# Adjusting the pressure to set the density of Si2GeO6 (C222)

We sought the pressure at which the density of Si2GeO6 (C222) reaches 3.127 g/cm³, within 0.020 g/cm³, using PBEsol calculations in VASP. Runs can be carried out only at 0, 3, 6, 9 and 12 GPa, with no intermediate settings.

We began at 9 GPa, which yields 3.049 g/cm³. It is known that pressure raises the density. As the value reached so far is too low, the search moves to the side this points to, where 12 GPa gives 3.134 g/cm³.

This agrees with the target of 3.127 g/cm³ within the tolerance, and the search therefore ends here. Interpolation between the runs places the setting for exactly 3.127 g/cm³ at roughly 11.75 GPa.